**Finding the share of P replaced by Bi that gives Al2GaInP4 (P-4m2) a chosen gap between filled and empty levels**

The question is which share of P replaced by Bi brings the gap between filled and empty levels of Al2GaInP4 (P-4m2) to 1.927 eV, within 0.200 eV. Runs with PBE0@PBE in GPAW are used to find it. Before these calculations, all structures were relaxed with PBE. The available runs cover the settings 0, 6.25, 12.5 and 25 %. No other setting can be run.

At 6.25 %, the result is 2.365 eV. Since the value is too high and one run gives no direction, the next run is at 12.5 %. It yields 2.241 eV. A linear estimate puts the target at roughly 28.3 %. The nearest setting, 25 %, gives 1.420 eV. No available setting gives a result within the tolerance. The target of 1.927 eV is bracketed by the neighbouring settings 12.5 % and 25 %. Of these, 12.5 % comes closest, with 2.241 eV. A straight line through the two results meets the target at roughly 17.3 %.

The complete set of runs is given below in the order of execution.

```
share replaced (%)  gap between filled and empty levels (eV)
6.25                                                   2.365
12.5                                                   2.241
25                                                     1.420
```